**Tuning the minimum direct gap of CdSe (wurtzite) by shear strain between [0001] and [11-20]**

At which shear strain between [0001] and [11-20] does the minimum direct gap of CdSe (wurtzite) reach 0.44 eV, within 0.01 eV? We answered this with calculations using PBEsol in the unnamed code. Calculations are available only at 0, +2.25, +4.5 and +6.75 %, so the answer is limited to these settings.

The search began at 0 %, where the value is 0.54 eV. With the first run at an extreme setting giving too high a value, there was only one way to go, and +2.25 % was run next, giving 0.52 eV. Since the value moved toward the target without reaching it, we went on to +4.5 %, which yields 0.48 eV. A straight line through the last two runs reaches the target at about +6.7 %. The nearest available setting is +6.75 %, which gives 0.44 eV. With this the target of 0.44 eV is met within the tolerance, and the search is complete.